Finding the right biaxial strain in the (100) plane for a target volume per atom in LaYNb2O8 (P2)

Using r2SCAN in VASP 6.6.1, I looked for the biaxial strain in the (100) plane at which the volume per atom of LaYNb2O8 (P2) equals 13.25 Å³ to within 0.02 Å³. Only the following settings could be computed: -0.75, 0, +0.75 and +1.5 %.

I started at 0 % and got 13.00 Å³. So far the value was too low. It is well established that stretching a crystal usually gives it more volume, so the next setting to try was +1.5 %, and it gave 13.24 Å³. This is within the tolerance, so the search is over.